Among 8 crystals of two elements, we search for one whose longitudinal speed of sound equals 2.667 km/s to within 0.070 km/s. Each candidate is calculated in turn with PBE+SOC in SIESTA. Earlier calculations give the volume per atom of each candidate, as listed in the following table.

\begin{tabular}{lr}
\hline
candidate & volume per atom (Å³) \\
\hline
InN (zinc blende) & 16.47 \\
HfN (rock salt) & 11.74 \\
InN (wurtzite) & 16.47 \\
MgS (zinc blende) & 23.62 \\
CsF (zinc blende) & 35.79 \\
BaO (rock salt) & 21.85 \\
BaS (rock salt) & 33.51 \\
MgTe (zinc blende) & 35.05 \\
\hline
\end{tabular}

The choice of candidates is guided by earlier results for crystals of two elements, in which a larger volume per atom usually came with a lower longitudinal speed of sound.

For HfN, the first candidate, the calculated longitudinal speed of sound is 5.687 km/s. Being above the target, this result leads us to CsF, which has a larger volume per atom of 35.79 Å³. The calculation returns 2.664 km/s. At 2.664 km/s, CsF satisfies the target, so the search stops here.